Which of 10 crystals that contain lead has a transverse speed of sound of 1.63 km/s, within 0.06 km/s? This was determined by calculating the transverse speed of sound of one candidate at a time in UPET 0.3.1 with PET-OMAD-S. From earlier calculations, volume per atom is available for every candidate and is given in the table below.

```
candidate                  volume per atom (Å³)
Li7Pb2 (Cmmm)                             18.08
Si4Ge3Pb2C3 (P3m1)                        18.19
K4PbTe3 (I4/mcm)                          35.42
YPb3S4 (Pm-3m)                            24.39
SiPb2 (Imm2)                              33.15
AuPdPb4 (I422)                            24.15
Pb3SeS2 (Cmmm)                            26.65
Zn3PbTeSe2S (Pm)                          26.11
PbZrO3 (cubic perovskite)                 14.19
SnPb4Te4Se (R3m)                          31.92
```

The choice was guided by a trend seen in earlier results for crystals that contain lead: a larger volume per atom mostly comes with a lower transverse speed of sound.

For YPb3S4, taken as the first candidate, 1.71 km/s is obtained. To bring the result down, Zn3PbTeSe2S was tried, having a larger volume per atom of 26.11 Å³. It gives 1.76 km/s. With Zn3PbTeSe2S, the value moved away from the target, which the rule of thumb did not predict. Volume per atom therefore does not account for everything, and more candidates are tried. As the result is above the target, Pb3SeS2 was chosen next for its larger volume per atom (26.65 Å³). This gives 1.74 km/s. The value is too high. A candidate with a larger volume per atom, SnPb4Te4Se at 31.92 Å³, was calculated next and yields 1.60 km/s. This is therefore the crystal that was being looked for, with the target of 1.63 km/s met within tolerance.